The aim here is to find the biaxial strain in the (100) plane at which the volume per atom of GaAlP2 (P-4m2) comes to 20.184 Å³, within 0.030 Å³. Each step is an RPBE+D3 calculation run in GPAW 26.7.0. Calculations are available only at -2.4, -1.6, -0.8 and 0 %, so the answer has to be one of these settings.

The first run, at 0 %, gives 20.855 Å³. Because stretching a crystal usually gives it more volume and the current value is too high, the search moves to -0.8 %. The result there is 20.624 Å³. The linear estimate from the last two runs is about -2.32 %. The nearest setting we can use is -2.4 %, giving 20.183 Å³. This meets the target: at -2.4 % the result is 20.183 Å³, after three runs in all.